We look for the pressure at which Al3Pt2 (P-3m1) has a mean nearest-neighbour distance of 2.47 Å, within 0.01 Å. The runs use r2SCAN in GPAW. We can only run the calculations at 0, 5, 10 and 15 GPa.

We start at 15 GPa. The result is 2.45 Å. The value so far is too low. Since pressure usually brings the atoms closer together, the next setting is 5 GPa. It gives 2.49 Å.

A straight line through the last two points gives about 10.0 GPa. The nearest available setting is 10 GPa. It yields 2.47 Å. That matches 2.47 Å within the tolerance, and the search is done.